A search of films that contain cobalt for a specified net spin moment per atom

The task was to identify which of 13 films that contain cobalt has a net spin moment per atom of 1.1 μB within 0.1 μB. The net spin moment per atom was computed successively for individual candidates with PBE in GPAW.

Earlier calculations provide the density of states near the Fermi level for all candidates, as summarised below.

| candidate | crystal structure | film | DOS within 0.2 eV of the Fermi level (states/eV per atom) |
|---|---|---|---|
| MnCoSi(100) | Pnma | 11.4 Å | 0.608 |
| Al2CoNi(001) | Cmcm | 8.2 Å | 0.576 |
| Co3Ag(100) | I4/mmm | 3.7 Å | 1.086 |
| CoIr(11-20) | R-3m | 6.7 Å | 1.458 |
| BeCo(110) | CsCl type | 7.3 Å | 1.037 |
| Al2Co3Ge(100) | – | 8 Å, Ge at the surface | 0.942 |
| Fe3CoB2(110) | Fmm2 | 3.6 Å | 0.873 |
| CoCuAuPt(110) | Pmm2 | 4.4 Å | 0.940 |
| Co2Rh(010) | Immm | 5.4 Å | 1.749 |
| HfCoSi(110) | half-Heusler | 8.2 Å | 0.776 |
| Fe2CoNi2(001) | – | 13 Å, Co at the surface | 1.018 |
| CoRu(111) | – | 8 Å, Ru at the surface | 1.675 |
| LiCoAs(100) | P4/nmm | 5.6 Å | 0.638 |

Among films that contain cobalt, a higher density of states near the Fermi level has mostly been found together with a larger net spin moment per atom in earlier results, and the selection of candidates was guided accordingly.

For Al2CoNi(001), the first candidate, the calculation yields 0.0 μB. To raise the result, we selected a crystal with a higher density of states near the Fermi level: CoIr(11-20), at 1.458 states/eV per atom. Its calculation yields 1.0 μB. The result lies within the tolerance, and this crystal is therefore the one sought.